This search asks which biaxial strain in the (0001) plane gives Zn3CdSeS3 (R3m) a mean nearest-neighbour distance of 2.3940 Å, with a tolerance of 0.0010 Å. The answer comes from a series of calculations with PBEsol in VASP 6.6.1. Only 0, +1, +2 and +3 % are available as settings for the runs, and any answer must be chosen from among them.

At 0 %, the starting point of the search, the result is 2.3713 Å. Since the result so far is too low and since stretching a crystal usually moves its atoms apart, the sensible next step is +2 %. Running it gives 2.3895 Å. We moved the right way, but the target has not been reached yet. The next run, further on at +3 %, gives 2.3938 Å. The result lies within the tolerance, which means the search is finished. Reaching 2.3940 Å took three runs.